### Screening crystals of four elements for a chosen shear modulus

A shear modulus of 31.82 GPa, within 2.00 GPa, is sought among 13 crystals of four elements, calculating the candidates one by one with PBEsol in VASP. For each candidate the volume per atom is known from earlier calculations and appears in the following table.

```
candidate            volume per atom (Å³)
BeCd3Se2S2 (P3m1)                  23.625
Cs2MgCdBr6 (P-3m1)                 32.835
Ga2AgAsSe2 (I-4m2)                 23.846
Ta2NbCN2 (P3m1)                    10.846
ScZrNi4Si4 (Cmmm)                  13.474
SnPb3Te3Se (P4/mmm)                31.583
ZnBeTeS (R3m)                      20.895
CaMg2SbAs (P-3m1)                  25.374
Ga4SbAs2P (Pmm2)                   23.316
LaVBN (P4/nmm)                     13.787
LuYV2O8 (I-4)                      11.434
BaSc2TiO6 (Imm2)                   12.569
Al3Ga2AsP4 (Cm)                    20.785
```

For crystals of four elements, earlier results show that a larger volume per atom mostly goes with a lower shear modulus, and this guides the choice.

The search starts with Al3Ga2AsP4, which gives 46.93 GPa. Since the result lies above the target, the next candidate should have a larger volume per atom. The choice is Ga4SbAs2P (23.316 Å³), giving 41.66 GPa. Too high. Moving to a larger volume per atom, the next candidate is CaMg2SbAs (25.374 Å³), which gives 31.41 GPa. The crystal sought is thus found, its value meeting the target of 31.82 GPa within the tolerance.